The search seeks, among 12 crystals that contain gallium, one with a minimum direct gap of 2.5 eV to within 0.1 eV, calculating each candidate in turn with WC in Quantum ESPRESSO. Structures had previously been relaxed with PBEsol. The candidates, with their known mean atomic mass:

| candidate | mean atomic mass (u) |
|---|---|
| Ga3InN4 (P-4m2) | 48 |
| Al3GaO6 (R-3) | 25 |
| Y2Sc2GaN5 (R3m) | 41 |
| YGaO3 (P3m1) | 41 |
| Y2ScGaN4 (P-42m) | 44 |
| Ga3As2P (Imm2) | 65 |
| GaBSbP (P3m1) | 58 |
| YGaN2 (R-3m) | 47 |
| ScGaB2N4 (P-42m) | 24 |
| Al4Ga2As5P (Cm) | 54 |
| Ga3InP4 (P-4m2) | 56 |
| GaInCdO4 (R3m) | 52 |

The choice is guided by earlier results for crystals that contain gallium, in which the minimum direct gap is mostly smaller where the mean atomic mass is higher. Starting with Y2ScGaN4, the result is 0.5 eV. Too low, so the search turns to a lower mean atomic mass, choosing ScGaB2N4 (24 u), which gives 2.5 eV. It is thus the crystal sought, found after two runs.